## Setting the Debye temperature of PbS (rock salt) by varying the share of S replaced by Se

We look for the share of S replaced by Se that brings the Debye temperature of PbS (rock salt) to 201.7 K, allowing a tolerance of 1.0 K. The calculations use WC in SIESTA. Since calculations could be done at 0, 25, 50, 75 and 100 % only, the question must be answered among these values.

At 50 %, the starting point, the result is 214.3 K. Too high so far. Since one run alone does not show which way to go, a second one follows at 75 %, yielding 212.8 K.

Still short of the target, we push on to 100 %, where the result is 201.9 K. This is within the tolerance, so the search ends here.